## Selecting among crystals of space group R3m by minimum direct gap

Which of the 13 crystals of space group R3m has a minimum direct gap of 0.337 eV? A result within 0.080 eV is accepted, and the minimum direct gap is obtained for each candidate separately from r2SCAN calculations in VASP.

The table below lists the volume per atom of the candidates, taken from earlier calculations.

```
candidate	volume per atom (Å³)
Ga3InN4	12.4
AlIn4N5	14.6
ZrTiSn2O6	13.6
Zr4NiPt3Ge4	18.9
Al5B2P7	18.0
Ag6SbPTe6	28.8
Sc2Al3In2N7	10.4
B2PN	8.8
NaHO	9.7
AlInCdO4	12.3
Zn2HgS3	21.6
Ga3In2As4P	24.5
MgSnO2	15.4
```

Earlier results for crystals of space group R3m show that those with a larger volume per atom mostly have a smaller minimum direct gap. This is used to guide the choice of the next candidate.

A first calculation is made for Zn2HgS3, giving 1.114 eV. As the result is too high, Ga3In2As4P is taken next, its volume per atom of 24.5 Å³ being larger. The calculation gives 0.383 eV. This crystal is therefore the one sought, and the search is ended.